We searched 8 films with (11-20) faces that contain selenium for a crystal whose ionisation energy equals 5.72 eV to within 0.01 eV, calculating one candidate at a time with PBEsol+D3(BJ) in GPAW. These calculations were performed on structures previously relaxed with r2SCAN. The table below gives the band gap for each candidate, as obtained in previous calculations.

| candidate | crystal structure | film | band gap (eV) |
|---|---|---|---|
| ZnHgTeSe(11-20) | P3m1 | 12.9 Å | 0.7 |
| ZnBeCdSe3(11-20) | P3m1 | 5.9 Å | 2.0 |
| CdHgSeS(11-20) | P3m1 | 8.5 Å | 1.2 |
| ZnCdSe2(11-20) | P3m1 | 10.3 Å | 1.5 |
| CdSe(11-20) | wurtzite | 6.4 Å | 1.8 |
| Zn2TeSe(11-20) | P3m1 | 6.3 Å | 2.1 |
| Zn3SeS2(11-20) | P3m1 | 5.8 Å | 2.3 |
| MgBeSe2(11-20) | P3m1 | 5.8 Å | 2.8 |

Among films with (11-20) faces that contain selenium, earlier results showed that the ionisation energy was mostly higher where the band gap was larger, and candidates were chosen accordingly.

The search began with ZnBeCdSe3(11-20), which gave 5.83 eV.

The next candidate, ZnCdSe2(11-20), was chosen for its smaller band gap of 1.5 eV, because the previous value was too high. It gave 5.73 eV.

This crystal was therefore the one sought, and the search ended.